Finding a target effective electron mass among crystals of space group Cm

Target: an effective electron mass of 0.5 mₑ, tolerance 0.1 mₑ, among 11 crystals of space group Cm. The calculations use PBE in GPAW and treat one candidate at a time.

Earlier calculations give the minimum direct gap of each candidate:

| candidate | minimum direct gap (eV) |
|---|---|
| TaVO5 | 1.759 |
| MgZn4CdO6 | 0.806 |
| Zn6TeS5 | 0.756 |
| GeSnTeS | 0.422 |
| MgZrO3 | 3.065 |
| Rb2Na2Se3S3 | 0.471 |
| AlGa2InO6 | 2.084 |
| Ge2Sn2Te3Se | 0.448 |
| KScCd2F8 | 3.674 |
| Mg3ZnCd2Se3S3 | 1.648 |
| MgGe2PbN4 | 1.432 |

Earlier results on crystals of space group Cm guide the selection. Where the minimum direct gap is larger, the effective electron mass is mostly larger as well.

The search begins with Zn6TeS5, whose effective electron mass is 0.1 mₑ. The result falls short of the target. We move to a larger minimum direct gap and pick MgGe2PbN4 (1.432 eV), which gives 0.6 mₑ. The result matches the target of 0.5 mₑ within the tolerance. This is the crystal the search looks for.